This section looks for the thickness of a film with (10-10) faces that brings the minimum direct gap of CdSe (wurtzite) to 1.345 eV within 0.030 eV. Each run is a PBE calculation in Quantum ESPRESSO 7.5. All structures used here were first relaxed with PBEsol. The settings we are able to run are 3.7, 7.5, 11.2 and 14.9 Å, and no others.

The first run, at 3.7 Å, gives 1.719 eV. The first run used the setting at one end of the range, and its result was already too high. That leaves only the settings on one side, so the next run uses 7.5 Å, which gives 1.344 eV. The result lies within the tolerance, which completes the search.